The task is to find which of 9 crystals of space group I4/mmm that contain ruthenium has an elastic constant C13 of 224.4 GPa, within 3.0 GPa. The elastic constant C13 is calculated for one candidate at a time with PBEsol in the unnamed code. Earlier calculations give the formation energy of each candidate, listed in the table below.

```
candidate  formation energy (eV/atom)
PtRhRu2                          0.05
ThRu2Sn2                        -0.30
ZrRu2Si2                        -0.81
TaAl2Ru                         -0.18
Nb8Ru                           -0.12
Ta2CuRu                         -0.07
Al3Ru4Mo                        -0.54
ThRu2Si2                        -0.96
Nb2CuRu                         -0.05
```

Among crystals of space group I4/mmm that contain ruthenium, a higher formation energy has mostly gone with a higher elastic constant C13 in earlier results, and the search uses this to choose the next candidate.

The search begins with Nb8Ru, whose elastic constant C13 is 149.7 GPa. Since the value is too low, we pick PtRhRu2, whose formation energy is higher at 0.05 eV/atom. The calculation gives 224.3 GPa. Since this matches 224.4 GPa within the tolerance, the search ends with this crystal.